## Screening films with (10-11) faces that contain oxygen by electron affinity

Target: an electron affinity of 4.32 eV, within 0.10 eV. Candidates: 10 films with (10-11) faces that contain oxygen. Each is calculated in turn with PBEsol, using the unnamed plane-wave code.

Table: mean nearest-neighbour distance for each candidate, from earlier calculations.

```
candidate        crystal structure                    film  mean nearest-neighbour distance (Å)
CoAs2O6(10-11)               P-31m                   6.1 Å                                 1.81
Sc6TeO12(10-11)                R-3                  11.8 Å                                 1.96
KSbO3(10-11)                   R-3                   9.1 Å                                 2.09
Sc2O3(10-11)                 P-3m1                  10.3 Å                                 1.97
ZrGe2O6(10-11)                   –  12 Å, O at the surface                                 1.88
ZnGeO3(10-11)                  R-3                   4.1 Å                                 1.89
CdTiO3(10-11)                  R-3                  13.0 Å                                 1.92
TiO2(10-11)                 P6_222                   7.8 Å                                 1.80
TiZnO3(10-11)                  R-3                  16.7 Å                                 1.87
In2O3(10-11)                  R-3c                   9.1 Å                                 2.07
```

Earlier results for films with (10-11) faces that contain oxygen show that those with a larger mean nearest-neighbour distance mostly have a smaller electron affinity. This guides the choice.

TiO2(10-11) is calculated first and gives 4.45 eV.

The result is above the target. A larger mean nearest-neighbour distance is needed, so CoAs2O6(10-11) (1.81 Å) comes next and gives 5.69 eV.

CoAs2O6(10-11) moved the result away from the target, against the rule of thumb. So mean nearest-neighbour distance is not all that counts. The search continues. Since the value is too high, the next candidate has a larger mean nearest-neighbour distance: ZnGeO3(10-11), with 1.89 Å. Result: 4.37 eV.

That is the crystal we were looking for, found after three runs.